# Tuning the Debye temperature of NaCl (rock salt) through the share of Cl replaced by H

The question here is at which share of Cl replaced by H the Debye temperature of NaCl (rock salt) reaches 425.4 K, within 10.0 K, and we answer it with PBEsol calculations in VASP. We're limited here, because the only settings available for a run are 0, 25, 50, 75 and 100 %.

The first run is at 100 %, and it comes out at 513.2 K. The first run lay at the limit of the available settings, and its value is too high. Of the settings left, 75 % is taken next. The result is 424.3 K. This lands close enough to 425.4 K, so we are done after two runs. For exactly 425.4 K, interpolation between the runs gives about 75.3 %.